Which of the crystals that contain gallium has the wanted maximum zone-centre phonon frequency without LO shift

The question: which of 15 crystals that contain gallium has a maximum zone-centre phonon frequency without LO shift of 361 cm⁻¹, within 9 cm⁻¹? The maximum zone-centre phonon frequency without LO shift is calculated with PET-OMat-S in UPET, for one candidate at a time.

The mean atomic mass is already known for every candidate. It is listed below.

```
candidate    structure  mean atomic mass (u)
Al3Ga2As4P         R3m                  55.1
GaIn3Sb2As2       Pmm2                 100.9
TaAlGa2          I-4m2                  86.8
Ga2BSb2As         Imm2                  78.1
AlGa2SbAs2          Cm                  73.0
NaGaHg2Se3S         Cm                  95.4
Ga2Cu3Ag          P3m1                  73.0
Ga2In2Te5S          Cm                 103.9
AlGa2As3         I-4m2                  65.2
Ga4SbAs2P          R3m                  72.7
GaIn3Sb4          Amm2                 112.7
TiGa3           I4/mmm                  64.3
Ga2GeTe4         I-4m2                 103.2
GaAlSb2            R3m                  85.1
GaAs              Pa-3                  72.3
```

Earlier results for crystals that contain gallium show a pattern. Those with a higher mean atomic mass mostly have a lower maximum zone-centre phonon frequency without LO shift. This guides our choice. First up is NaGaHg2Se3S, with a result of 312 cm⁻¹. The value falls short. We choose TaAlGa2 next, since its mean atomic mass, 86.8 u, is lower. It gives 283 cm⁻¹. This goes the wrong way. TaAlGa2 breaks the rule of thumb, which shows that the mean atomic mass alone does not decide. The search continues. A lower mean atomic mass should bring the value up. So we try Ga4SbAs2P, at 72.7 u. The result is 336 cm⁻¹. A straight line through the last two results puts the target at a mean atomic mass of about 66.0 u. Of the candidates left, AlGa2As3 comes nearest, at 65.2 u, and it gave 363 cm⁻¹. So this crystal is the one sought. We stop here.